Which of 12 crystals of four elements has an effective hole mass of 1.09 mₑ, within 0.06 mₑ? The effective hole mass is calculated for one candidate at a time with r2SCAN in VASP. Structures had previously been relaxed with PBE. Earlier calculations provide the band gap for every candidate, as shown below.

| candidate | band gap (eV) |
|---|---|
| Al2GaB2N5 (R3m) | 3.400 |
| KScTi2O6 (Amm2) | 2.861 |
| Li6Se2ICl (P4/mmm) | 4.000 |
| Na2BiSbO4 (C2) | 1.497 |
| MnGe3Se3S (R3m) | 0.408 |
| Zn4TeSeS2 (P1) | 1.280 |
| Cs2Sn2Br3Cl3 (P4mm) | 0.864 |
| Ga6SbAsP4 (Cm) | 0.489 |
| Al3In2BN6 (P3m1) | 0.483 |
| K6IBrO2 (P4/mmm) | 1.361 |
| ScTaSi2O8 (I-4m2) | 4.029 |
| ScInGe2O7 (C2) | 3.352 |

Among crystals of four elements, a larger band gap has mostly gone with a larger effective hole mass in earlier results. The choice of candidates follows this rule.

Cs2Sn2Br3Cl3 is taken first and gives 0.09 mₑ.

To raise the result, ScInGe2O7, with a larger band gap of 3.352 eV, is calculated next: 1.60 mₑ.

The last two results, joined by a straight line, point to a band gap near 2.512 eV. Among those left, KScTi2O6 at 2.861 eV is closest, and it gives 1.69 mₑ.

With KScTi2O6 the result moved away from the target, so band gap is an imperfect guide. To lower the result, Na2BiSbO4, with a smaller band gap of 1.497 eV, is calculated next: 1.05 mₑ.

At 1.05 mₑ, Na2BiSbO4 meets the target of 1.09 mₑ in four runs.